Below, the share of W replaced by Ta is varied for W3MoS8 (Cm) until its density lies within 0.020 g/cm³ of 6.778 g/cm³. The calculations were done in VASP with PBE+D3(BJ). Results can be looked up for the settings 0, 33.3, 66.7 and 100 %, but not for any intermediate setting.

The search begins with a run at 33.3 %. The result is 7.142 g/cm³. That is too high, and one run alone does not show which way to go, so a second run is made at 66.7 %. It gives 6.966 g/cm³.

The last step went the right way but not far enough, so the next run is at 100 %, further on. It gives 6.775 g/cm³. This meets the target within the tolerance. In total the search took three runs.